**Setting the transverse speed of sound of GaSb (zinc blende) through the choice of share of Ga replaced by Al**

The aim is the share of Ga replaced by Al that brings the transverse speed of sound of GaSb (zinc blende) to 2.547 km/s, within 0.010 km/s. Calculations with PBE+D3(BJ) in VASP 6.6.1 answer this. Runs exist for 25, 50, 75 and 100 % and for no other setting.

A first run at 100 % gives 2.629 km/s.
The first run used an extreme setting and gave a value above the target, so only settings on one side remain. The next is 75 %, which gives 2.550 km/s.
This lies within tolerance, so the search stops after two runs.